The aim is to find, among 12 crystals that contain scandium, a crystal whose bulk modulus is 121.56 GPa within 5.00 GPa. Each candidate is calculated in turn with PET-OMat-S in UPET 0.3.1.

Earlier calculations provide the formation energy for every candidate. The following table collects these values.

\begin{tabular}{lr}
\hline
candidate & formation energy (eV/atom) \\
\hline
Sc3InN4 (P4/mmm) & -1.38 \\
ScInN2 (Amm2) & -0.81 \\
ScHfCo2 (Pm-3m) & -0.41 \\
ScMnNi2P2 (Pmc2\_1) & -0.84 \\
Sc2AlN3 (P2\_1/m) & -1.66 \\
ScInCo6N2 (P4/mmm) & -0.19 \\
YScN2 (C2/m) & -1.82 \\
NaSc3HgSb3As (R3m) & -0.35 \\
YScPb (I4/mmm) & -0.48 \\
Sc2Al3InN6 (Cm) & -1.12 \\
Sc2CN (R-3m) & -1.06 \\
ScHf2V (Pmm2) & 0.22 \\
\hline
\end{tabular}

Among crystals that contain scandium, a higher formation energy mostly goes with a lower bulk modulus. This is known from earlier results. We use it to choose the next candidate.

The search starts with Sc2Al3InN6, which gives 187.63 GPa.

Too high a result calls for a higher formation energy. The candidate ScHfCo2, at -0.41 eV/atom, gives 124.92 GPa.

The crystal therefore meets the target. No further candidates were examined.